At which biaxial strain in its plane does the mean nearest-neighbour distance of TaWSe4 (single layer) reach 2.5526 Å, within 0.0007 Å? We answer this with PBEsol calculations in VASP. Only 0, +0.75, +1.5 and +2.25 % can be chosen as settings for a run.

The starting run at 0 % comes out at 2.5425 Å. The current value is too low, and since stretching a crystal usually moves its atoms apart, we choose +1.5 % for the next run. It yields 2.5521 Å. This matches the target of 2.5526 Å within the tolerance, so the search stops after two runs.